At what biaxial strain in its plane does the band gap of Ga5In3Se8 (single layer) reach 1.426 eV, within 0.040 eV? Calculations with LDA in GPAW 26.7.0 answer this. The available settings are -2, -1, 0, +1 and +2 %. No others can be computed.

We start at 0 % and get 1.782 eV.

The result lies above the target. Which way to move is not yet clear, so a second run follows at −1 %. It gives 1.952 eV.

A straight line through the last two results points to +2.1 %. The nearest setting we can use is +2 %. It gives 1.402 eV.

This meets the target, 1.426 eV, within the tolerance. The search took three runs.